# Selecting a crystal with a set maximum zone-centre phonon frequency without LO shift from crystals of space group Pmm2

Goal: a maximum zone-centre phonon frequency without LO shift of 179.4 cm⁻¹, within 9.0 cm⁻¹, among 9 crystals of space group Pmm2. One candidate per run, calculated with r2SCAN in VASP 6.6.1.

The table lists the volume per atom for each candidate, taken from earlier calculations.

| candidate | volume per atom (Å³) |
|---|---|
| Si7C | 17.27 |
| SnPbSe2 | 28.83 |
| GaIn3As3N | 23.33 |
| TaCd2SbAs4 | 28.33 |
| GeSnTeSe | 28.82 |
| In4AsP3 | 26.39 |
| VCd2SbAs4 | 27.00 |
| Mg3AsP | 22.76 |
| CdHg3Te3S | 32.96 |

Within crystals of space group Pmm2, candidates with a larger volume per atom have mostly shown a lower maximum zone-centre phonon frequency without LO shift in earlier results, which directs the selection. Mg3AsP comes first and gives 376.7 cm⁻¹. Next, with a larger volume per atom: TaCd2SbAs4 (28.33 Å³), giving 271.1 cm⁻¹. To lower the result, SnPbSe2 is tried, with a larger volume per atom of 28.83 Å³. It gives 104.2 cm⁻¹. The result lies below the target, so the search moves to a smaller volume per atom. GeSnTeSe, at 28.82 Å³, gives 179.3 cm⁻¹. The search stops here, since this crystal matches 179.4 cm⁻¹.